Exercise: which of 8 crystals of the NiAs type has a density of states near the Fermi level of 0.48 states/eV per atom, within 0.02 states/eV per atom? The density of states near the Fermi level is calculated with r2SCAN+rVV10 in VASP, one candidate at a time. Structures: relaxed with r2SCAN before the calculations reported here. Known beforehand is the mean atomic mass of every candidate:

```
candidate,mean atomic mass (u)
CoAs,67
AlP,29
NiSe,69
SiC,20
RhB,57
IrAs,134
NiAs,67
PdTe,117
```

For crystals of the NiAs type, earlier results show that those with a higher mean atomic mass mostly have a higher density of states near the Fermi level, so the choice follows mean atomic mass.

The search begins with RhB, giving 0.12 states/eV per atom.

Since the value is too low, PdTe follows, its mean atomic mass being higher at 117 u. It yields 0.47 states/eV per atom.

This is the crystal sought, found after two runs.